The question is at which strain along [001] under uniaxial stress the density of Ti2GeSnO8 (Pmmm) reaches 5.273 g/cm³, within 0.005 g/cm³. Calculations with MACE-MPA-0 in MACE answer it. Calculations are available only at -0.8, 0, +0.8 and +1.6 %, so the answer must be chosen from these settings.

A first calculation at +1.6 % yields 5.173 g/cm³.

It is known that stretching a crystal usually lowers its density. The present value is too low, so the search moves to +0.8 % and obtains 5.206 g/cm³.

A straight line through the last two runs reaches the target near -0.82 %. The nearest available setting, -0.8 %, gives 5.272 g/cm³.

The result is within the tolerance, which ends the search after three runs.